Finding the biaxial strain in the (0001) plane that gives MgNi2O3 (P-3m1) a target maximum zone-centre phonon frequency without LO shift

This page tracks a search for the biaxial strain in the (0001) plane that brings the maximum zone-centre phonon frequency without LO shift of MgNi2O3 (P-3m1) to 748.17 cm⁻¹ within 2.00 cm⁻¹, with each run done in LAMMPS at the rigid-ion Morse level. Because runs can only be done at -3, -2, -1 and 0 %, the question has to be settled at one of these settings.

Starting from 0 %, the result is 713.60 cm⁻¹. Since the extreme setting we began with gave a value that was too low, the search could only proceed in one direction. Running -1 % next gave 725.11 cm⁻¹. From a straight line through the previous two points, the target should lie at roughly -3.0 %. Running at the nearest setting, -3 %, gives 749.16 cm⁻¹. With that, the result sits within the tolerance of the target, and the search closes after three runs.